The question was which of 13 crystals that contain sulfur has an effective electron mass of 0.49 mₑ, within 0.01 mₑ. We calculated the effective electron mass for one candidate at a time with r2SCAN+D4 in VASP 6.6.1. The structures used here had been relaxed beforehand with r2SCAN+D3(BJ).

From earlier calculations we had the following values of minimum direct gap for the candidates.

```
candidate,minimum direct gap (eV)
HgH3CSO3 (C2/c),3.5
GaInSeS (Cm),2.0
In4SeS3 (P1),1.9
BiSBr (Pnma),2.4
In4TeSeS2 (Cm),1.0
InSbS (C2/m),1.6
Sb2TeSeS (R3m),0.8
Bi4Te3S3 (R3m),0.6
Bi3SbTe4S2 (Cm),0.6
In6Se5S (Cm),0.9
GaIn3Se3S (Cm),0.9
Ga5In3Se6S2 (P3m1),1.2
Al4Se3S (P3m1),2.7
```

For crystals that contain sulfur, earlier results indicated that the effective electron mass is mostly larger where the minimum direct gap is larger. The choice was guided by this. A first calculation for In4SeS3 gave 0.30 mₑ. Too low. The next candidate, Al4Se3S, had a larger minimum direct gap of 2.7 eV and came out at 0.49 mₑ. That matched the target of 0.49 mₑ, and no further crystals were checked.